## Effective electron mass across crystals with the rock-salt structure: searching for a target value

The question is which of 9 crystals with the rock-salt structure has an effective electron mass of 0.331 mₑ, within 0.007 mₑ. The effective electron mass is calculated with PBE+SOC in Elk 10.4.9, one candidate at a time. Before these calculations, the structures had been relaxed with a different method, r2SCAN.

For each candidate, the band gap is known from earlier work. The table lists them.

```
candidate  band gap (eV)
LiCl                6.41
NaCl                5.15
KI                  3.63
TlCl                2.33
KBr                 4.27
InCl                1.41
KCl                 5.16
BaO                 2.07
KF                  6.24
```

For crystals with the rock-salt structure, previous results suggest that the band gap and the effective electron mass tend to rise together. So a candidate with a larger band gap is likely to have a larger effective electron mass as well. First up is NaCl, with an effective electron mass of 0.397 mₑ. The result is above the target, so I moved to a crystal with a smaller band gap, namely KI (3.63 eV). That gives 0.332 mₑ. So this crystal is the one, found after two runs.